# MnCuO2 (P-1): determination of the pressure required for a specified mean nearest-neighbour distance

The aim is to establish, by CHGNet 0.3.0 calculations in the chgnet package, the pressure at which the mean nearest-neighbour distance of MnCuO2 (P-1) equals 1.8596 Å to within 0.0006 Å. The settings that can be calculated are 0, 1.5, 3 and 4.5 GPa. Values in between cannot be run.

The initial run was made at 0 GPa and gave 1.8724 Å. Because pressure usually brings the atoms closer together, a value that is too high points towards 3 GPa. That setting is run next and yields 1.8625 Å. The last two runs, joined by a straight line, point to about 3.9 GPa. The run at 4.5 GPa, the nearest available, gives 1.8596 Å. The value falls within tolerance, which concludes the search after three runs.